Question: which of 10 crystals that contain lead has a maximum zone-centre phonon frequency without LO shift of 882 cm⁻¹, within 20 cm⁻¹? Maximum zone-centre phonon frequency without LO shift was calculated one candidate at a time with MACE-MPA-0 in MACE.

Candidates with their known mean atomic mass:

```
candidate    structure  mean atomic mass (u)
CaTi2PbO6         Pmm2                 43.90
ZrHfPb2O6         P4mm                 78.01
Ti2SnPb3O9        P4mm                 65.34
Ge7Sn2Pb3         P3m1                113.95
CrCoCuPb         F-43m                 95.42
ZnPb3S4           R-3m                101.90
ZrRuPb2O6          R3m                 70.27
Zr2Pb3O7        I4/mmm                 76.34
ZnPbBi2O6           R3                 78.65
Ge4PbTe2Se3       I4mm                 98.98
```

Previous results for crystals that contain lead say that a higher mean atomic mass mostly means a lower maximum zone-centre phonon frequency without LO shift, at least within this group. The search relies on that.

The first run, for ZnPb3S4, gives 265 cm⁻¹.

Too low, so next a crystal with a lower mean atomic mass: Ti2SnPb3O9 (65.34 u), which gives 878 cm⁻¹.

That is close enough to 882 cm⁻¹ to be within the tolerance, so this crystal is the one sought.